We search 13 films that contain gallium for a crystal with a band gap of 1.272 eV, accepting deviations up to 0.080 eV. Each candidate is calculated separately with LDA in Quantum ESPRESSO. Values of the mean nearest-neighbour distance from earlier calculations are available for all candidates and are listed below.

| candidate | crystal structure | film | mean nearest-neighbour distance (Å) |
|---|---|---|---|
| Al2Ga5In3N10(11-20) | – | 8 Å, Al at the surface | 1.8978 |
| AlGa3O6(100) | – | 12 Å, Al at the surface | 1.8407 |
| GaInSbAs(11-20) | P3m1 | 8.5 Å | 2.5297 |
| Sc2Ga5In3N10(11-20) | – | 8 Å, Sc at the surface | 1.9381 |
| MgGaInO4(11-20) | R3m | 6.6 Å | 1.9297 |
| GaInBi2(001) | P-4m2 | 14.2 Å | 2.9535 |
| AlGaInN3(001) | P2_1 | 4.9 Å | 1.8536 |
| GaInN2(11-20) | – | 8 Å, In at the surface | 1.9379 |
| GaAl3As4(11-20) | R3m | 8.0 Å | 2.4172 |
| AlGaRu2(110) | – | 8 Å, Ga at the surface | 2.5397 |
| GaAlP2(100) | P-4m2 | 17.3 Å | 2.3292 |
| Al2Ga3As2P3(11-20) | R3m | 3.9 Å | 2.3038 |
| ScGaN2(11-20) | R-3m | 4.6 Å | 2.0192 |

Earlier results for films that contain gallium show that those with a larger mean nearest-neighbour distance mostly have a smaller band gap, and this guides the choice of the next candidate. We begin with GaInN2(11-20), and the calculation gives 0.780 eV. To raise the value toward the target, a crystal with a smaller mean nearest-neighbour distance is chosen next: AlGa3O6(100), at 1.8407 Å, which gives 2.741 eV. From the last two results on a straight line, the target lies at about 1.9135 Å in mean nearest-neighbour distance. The run on Al2Ga5In3N10(11-20) (1.8978 Å) gives 1.096 eV. Because the last result is too low, we move to AlGaInN3(001), whose mean nearest-neighbour distance of 1.8536 Å is smaller. The calculation yields 1.293 eV. Since the value falls inside the tolerance, the search ends here with this crystal as the one sought.